# A survey of magnesium vacancies for a prescribed defect formation energy

Among 13 magnesium vacancies, a crystal is sought with a defect formation energy of 1.871 eV, within a tolerance of 0.300 eV. The defect formation energy of each candidate is calculated in turn with PBEsol, using VASP 6.6.1.

Earlier calculations provide the outward shift of the neighbours for every candidate, as given in the following table.

```
candidate,crystal structure,defect,mean outward shift of neighbours (Å)
MgAgSb,I-4m2,"Mg vacancy, +1.2% biaxial strain in the (001) plane, cell of 23 atoms",-0.070
Mg4ZrTiO8,C2/m,"Mg vacancy (4-fold site), cell of 27 atoms",0.147
MgCd2SeS2,Cm,"Mg vacancy, −2.4% biaxial strain in the (11-20) plane, cell of 23 atoms",-0.045
SrMg2Bi2,P-3m1,"Mg vacancy, cell of 29 atoms",-0.072
Mg3ZnO4,C2/m,"Mg vacancy (site 1 of 2), cell of 31 atoms",0.155
CaMg5Te6,Cm,"Mg vacancy (site 3 of 5), cell of 23 atoms",0.269
CaMgO4,P2_1/c,"Mg vacancy, cell of 23 atoms",0.172
CaMg3H8,Immm,"Mg vacancy (site 1 of 2), cell of 23 atoms",0.371
MgCuSi,P-62m,"Mg vacancy, cell of 26 atoms",-0.048
Mg3ZnS4,Cmmm,"Mg vacancy (site 2 of 2), cell of 31 atoms",0.046
MgCd2AsP,P3m1,"Mg vacancy, cell of 29 atoms",0.074
MgCr2O4,spinel,"Mg vacancy, cell of 27 atoms",0.131
Mg14SiSb,P-6m2,"Mg vacancy (next to 12 Mg), cell of 31 atoms",-0.029
```

For magnesium vacancies, earlier results suggest that a larger outward shift of the neighbours usually accompanies a higher defect formation energy, and the candidates are chosen with this in mind.

For the Mg vacancy in CaMg3H8, the first candidate, the calculation yields 4.853 eV.

To lower the result, the search moves to a smaller outward shift of the neighbours, selecting the Mg vacancy in CaMgO4 (0.172 Å). The value obtained is 7.395 eV.

Contrary to the rule of thumb, the calculation for the Mg vacancy in CaMgO4 moves the result away from the target, so factors other than the outward shift of the neighbours must play a part. The search continues. To lower the result, the search moves to a smaller outward shift of the neighbours, selecting the Mg vacancy in MgAgSb (-0.070 Å). The value obtained is 1.005 eV.

A linear estimate from the last two results suggests an outward shift of the neighbours of roughly -0.037 Å. Among the candidates left, the Mg vacancy in Mg14SiSb (-0.029 Å) is nearest, and its calculation yields 0.949 eV.

Against the expected tendency, the Mg vacancy in Mg14SiSb lies further from the target than before. The outward shift of the neighbours evidently does not determine the outcome on its own, and the search proceeds. Since the value falls short of the target, the next candidate should have a larger outward shift of the neighbours. The choice falls on the Mg vacancy in MgCd2AsP (0.074 Å), which gives 2.078 eV.

This crystal is therefore the one sought, and the search ends.